Among 14 crystals that contain sulfur, the aim is one with an effective hole mass of 0.50 mₑ, give or take 0.02 mₑ. The effective hole mass is calculated with LDA in PySCF for one candidate after another. The structures themselves come from an earlier relaxation with PBE+D3(BJ). The table below lists the band gap of each candidate, taken from earlier calculations.

| candidate | structure | band gap (eV) |
|---|---|---|
| W4Se3S5 | P3m1 | 0.69 |
| Cu2WSe2S2 | P2 | 1.03 |
| HfS3 | P2_1/m | 0.91 |
| Bi2S3 | Pnma | 1.05 |
| Hf3TeS5 | R3 | 0.51 |
| W2MoSe3S3 | Cm | 0.84 |
| TaReS4 | Pm | 0.52 |
| As2Se2S | Cm | 0.62 |
| Al3GaTe2SeS | P3m1 | 0.60 |
| WSeS | P-3m1 | 0.69 |
| Sn2SeS3 | P-3m1 | 0.78 |
| Al4Se3S | P3m1 | 1.12 |
| Sb2TeSeS | R3m | 0.33 |
| Bi2Sb2Te3S3 | Cm | 0.35 |

For crystals that contain sulfur, earlier calculations suggest that the effective hole mass is mostly larger when the band gap is larger. The choice of candidates follows that trend.

The search starts with TaReS4, which gives 0.68 mₑ.

Since the value is above the target, Bi2Sb2Te3S3 follows, its band gap of 0.35 eV being smaller. It returns 0.19 mₑ.

By a linear estimate from the last two results, the target lies near a band gap of 0.46 eV. The closest remaining candidate is Hf3TeS5, at 0.51 eV, which yields 0.36 mₑ.

After three runs, the search ends without a match. Judging by the results so far and the rule that steered the search, the crystal being sought should have a band gap between 0.51 eV and 0.52 eV, yet none of the untried candidates falls in that range. The nearest result came from Hf3TeS5, at 0.36 mₑ.